### Search over biaxial strain in the plane normal to [001] for the target minimum direct gap of BN (wurtzite)

Runs with LDA in the unnamed plane-wave code determine at which biaxial strain in the plane normal to [001] the minimum direct gap of BN (wurtzite) equals 8.12 eV, within 0.02 eV. The available runs cover 0, +1.2, +1.8, +2.4 and +3 % and no other settings.

The first run, at +1.8 %, gives 8.01 eV. The first result falls short of the target, but one point does not fix the direction. A run at +3 % gives 7.80 eV. A straight line through the two latest results meets the target near +1.17 %, so the next run uses +1.2 % and returns 8.11 eV. With the result inside the tolerance around the target of 8.12 eV, the search finishes after three runs.